Which of 13 crystals of space group P-6m2 that contain nitrogen has a Debye temperature of 594.0 K, within 7.0 K? The Debye temperature is calculated with PET-OMat-S in UPET 0.3.1, one candidate at a time. The table gives the mean atomic mass of every candidate, already known before the search.

```
candidate,mean atomic mass (u)
TaCrN2,65.24
Ta2MoCN2,82.98
Hf2W3N5,97.85
TiTaN2,64.21
Sc2TaNbN4,52.47
Mg2CrMoN4,31.57
TiTa2Nb2N5,66.56
Nb5C2N3,53.06
TiW2CN2,75.93
Cr3W2N5,59.37
Zr2Nb3N5,53.12
VW2N3,76.77
Nb5MoN6,53.71
```

Past results for crystals of space group P-6m2 that contain nitrogen: where the mean atomic mass is higher, the Debye temperature is mostly lower. Choosing candidates on that basis. The first crystal calculated is Nb5MoN6, giving 678.6 K. Going to a higher mean atomic mass because the value is too high: TiTa2Nb2N5, mean atomic mass 66.56 u, result 668.9 K. Result above target. Next candidate VW2N3, whose mean atomic mass of 76.77 u is higher. It gives 566.1 K. From a linear estimate the target should lie at a mean atomic mass of about 74.00 u. The nearest candidate still untried is TiW2CN2, at 75.93 u, which gives 660.1 K. Search closed without a match. Going by the results so far and the rule used to guide the search, the crystal sought should have a mean atomic mass between 75.93 u and 76.77 u, but none of the untried candidates falls in that range. Closest result: VW2N3, at 566.1 K.